MgO (rock salt): locating the biaxial strain in the (111) plane that yields a chosen band gap

The question is at which biaxial strain in the (111) plane the band gap of MgO (rock salt) reaches 5.2 eV, within 0.1 eV. Calculations with LAK in VASP 6.6.1 are used to answer it. The accessible settings are limited to 0, +1.5, +3 and +4.5 %, and the answer is therefore confined to these values.

A first calculation was made at 0 %. It gave 6.0 eV.

Because the first run was made at the extreme setting and its result was too high, the search can proceed in one direction only. The run at +1.5 % followed and gave 5.6 eV.

The last two results, joined by a straight line, indicate roughly +3.0 %. At +3 %, the closest setting, the result was 5.2 eV.

The result agrees with the target of 5.2 eV within the tolerance, so no further runs are needed. The search took three runs.